Calculations with PBE in the unnamed plane-wave code were run on one candidate at a time to find which of 13 crystals that contain zinc had a transverse speed of sound of 3.782 km/s, within 0.070 km/s. Values of mean atomic mass, available in advance for all candidates, are listed here.

| candidate | structure | mean atomic mass (u) |
|---|---|---|
| MgZnSi4O10 | Amm2 | 22.63 |
| ZnCdO2 | R3m | 52.45 |
| ZnS | P6_3mc | 48.72 |
| Zn2RhRu | Heusler | 83.69 |
| ZnSnP2 | I-42d | 61.51 |
| ZnCd3Te2Se2 | Fmm2 | 101.97 |
| ZnInTlO4 | R3m | 64.08 |
| ZnGeO3 | C2/m | 37.20 |
| ZnO | rock salt | 40.69 |
| ZnCdP4 | F222 | 50.28 |
| Zn2GeSnO6 | R3 | 41.81 |
| ZnAlGaSe4 | I-4 | 68.28 |
| MgZn2Cd2S5 | R3m | 54.02 |

Earlier results for crystals that contain zinc showed that those with a higher mean atomic mass mostly had a lower transverse speed of sound. This guided the choice of candidates.

1. Starting with ZnCd3Te2Se2, the result was 1.718 km/s.
2. The result was below the target, so the next candidate had a lower mean atomic mass. This was ZnS (48.72 u), which gave 2.875 km/s.
3. Since the last result fell short of the target, MgZnSi4O10 was tried next, as its mean atomic mass of 22.63 u was lower. It gave 4.607 km/s.
4. The last two results, joined by a straight line, suggested a mean atomic mass of about 35.06 u. The next run was therefore for ZnGeO3, at 37.20 u, and gave 3.010 km/s.

The search ended without a match. Based on the results so far and the rule that guided the search, the wanted crystal was expected to have a mean atomic mass between 22.63 u and 37.20 u, but none of the untried candidates fell in that range. The closest result was that of ZnGeO3, at 3.010 km/s.